## A wanted formation energy and where to find it among crystals of space group I4mm

Our task is to find, among 11 crystals of space group I4mm, a crystal with a formation energy of −2.2836 eV/atom, within 0.1000 eV/atom. Each candidate is calculated in turn with PBE, using CP2K.

The mean atomic mass of each candidate is known beforehand and is listed below.

```
candidate  mean atomic mass (u)
ZrMoSe5                      83
NaLaVO4                      40
Sr3HfVO7                     50
ZrMoO5                       38
TaVSe5                       90
AlNiCu                       50
ZrMoS5                       50
KLaMoO4                      48
CuAgAu                      123
In2Ni3Pd                     85
Nb2VSi5Ge                    50
```

For crystals of space group I4mm, earlier results suggest that the mean atomic mass and the formation energy tend to rise together: a higher mean atomic mass mostly comes with a higher formation energy. This helps us choose among the candidates.

We start with CuAgAu, whose formation energy comes out as −0.0046 eV/atom. This is too high, so a crystal with a lower mean atomic mass is chosen next: ZrMoSe5, with a mean atomic mass of 83 u. It gives −0.2848 eV/atom. As the last result is too high, we pick NaLaVO4, whose mean atomic mass of 40 u is lower, and find −2.6126 eV/atom. By a linear estimate from the last two results, the target should lie at a mean atomic mass of about 46 u. The candidate left that comes nearest is KLaMoO4, with 48 u, and its result is −2.2827 eV/atom. The result lies close enough to the target of −2.2836 eV/atom, and this crystal is therefore the one sought.